At what share of W replaced by Nb does the lattice parameter a of W2Te3S (single layer) come to 6.7708 Å, within a tolerance of 0.0100 Å? Calculations with PBEsol in GPAW 26.7.0 are used to find out. For this question the available runs cover 0, 25, 50, 75 and 100 % only.

Starting at 50 %, the calculation gives 6.8615 Å.

The value is too high so far, and with a single data point the direction is not yet known. The second run, at 100 %, comes out at 7.0507 Å.

Taking a straight line through the previous two runs, the target falls at about 26 %, and the closest setting that can be used, 25 %, produces 6.8361 Å.

By a linear estimate from the last two runs, the target should lie near 2 %. Using the closest available setting, 0 %, gives 6.7732 Å.

With this the result falls inside the tolerance, so no further runs are needed.